A wanted maximum zone-centre phonon frequency without LO shift among crystals of four elements: search notes

Question: which of the 13 crystals of four elements has a maximum zone-centre phonon frequency without LO shift of 1115.36 cm⁻¹, within 30.00 cm⁻¹? I calculate the maximum zone-centre phonon frequency without LO shift with PET-OMat-S+D3(BJ) in UPET 0.3.1, one candidate at a time.

Known mean atomic mass of each candidate:

```
candidate,mean atomic mass (u)
AlGa4In2Sb7 (Imm2),99
Al3Ga5Sb6As2 (Pm),82
Cd4TeSe2S (Pm),96
Na2MoSnO6 (R-3),36
Y2Al3B3N8 (Pm),25
BiSb3Te4Se2 (Cm),124
AlIn3Sb3N (R3m),94
YScGaN3 (P3m1),41
GaSb3Te4Se2 (Pm),110
Sc2Sb2Te3S3 (Cm),81
Zr2Hf3SeS9 (Cm),72
YScAlN3 (P3m1),34
InSb3Te4Se2 (Cm),115
```

For crystals of four elements, earlier results suggest that the maximum zone-centre phonon frequency without LO shift is mostly lower where the mean atomic mass is higher. I pick candidates on that basis.

I start with BiSb3Te4Se2: 174.55 cm⁻¹. Too low. I switch to a lower mean atomic mass, choosing Y2Al3B3N8 at 25 u: 1110.88 cm⁻¹. This is the crystal sought. Search finished after two runs.